We are looking among 9 point defects in crystals that contain nitrogen for one with a substitution energy of −1.631 eV, give or take 0.200 eV. Candidates are calculated one by one with SevenNet-0 in SevenNet. We already have the change in volume per atom of every candidate from earlier calculations. The table sums it up.

```
candidate  crystal structure                      defect  change in volume (%)
YSc2AlN4                Pmmm   C-doped, cell of 32 atoms                  0.74
ScGaInN3                P3m1  Hg-doped, cell of 24 atoms                  3.63
Sc3Al2N5                R-3m  Sn-doped, cell of 40 atoms                  1.52
InN                 wurtzite   O-doped, cell of 36 atoms                 −0.04
Ga3AlN4                 P3m1   O-doped, cell of 32 atoms                  1.12
ZnSnN2                   R3m   O-doped, cell of 28 atoms                  0.61
Sc2AlInN4               C2/m  Zn-doped, cell of 32 atoms                  1.44
Ca6Pb2SeN              Fm-3m  Cl-doped, cell of 40 atoms                 −1.23
AlGaInN3                P3m1  Hg-doped, cell of 36 atoms                  0.21
```

For point defects in crystals that contain nitrogen, earlier results point to a trend: the change in volume per atom and the substitution energy mostly rise together. So a larger change in volume per atom suggests a higher substitution energy, and we pick accordingly.

1. Starting with Hg-doped ScGaInN3, we get a substitution energy of 3.473 eV.
2. Since the value is too high, we try O-doped Ga3AlN4, which has a smaller change in volume per atom of 1.12 %. Result: −1.563 eV.

This crystal fits the requirement, which wraps up the search after two runs.